### Searching crystals of space group P-6m2 for a target density of states near the Fermi level

The aim is to find a crystal among 8 crystals of space group P-6m2 whose density of states near the Fermi level is 0.55 states/eV per atom, accurate to 0.01 states/eV per atom. Candidates are run one at a time with r2SCAN in the unnamed code. Structures were not relaxed in these runs but taken from a prior relaxation with PBE+D3(BJ).

The mean atomic mass of all candidates is already available, as shown in the following table.

| candidate | mean atomic mass (u) |
|---|---|
| NbPCl | 53.1 |
| ReMoSe4 | 99.7 |
| ZrReS4 | 67.6 |
| LaVTe2Se2 | 100.5 |
| ReMoS4 | 68.4 |
| NbPI | 83.6 |
| ZrVS4 | 45.1 |
| TaTeS | 113.5 |

Among crystals of space group P-6m2, a higher mean atomic mass has mostly gone with a higher density of states near the Fermi level in earlier results. We use this to choose the next candidate. Starting with ZrVS4, the result is 0.16 states/eV per atom. Since the value is too low, a crystal with a higher mean atomic mass comes next. That is ReMoS4, at 68.4 u, and it yields 0.55 states/eV per atom. The result meets the target of 0.55 states/eV per atom, so this is the crystal we wanted.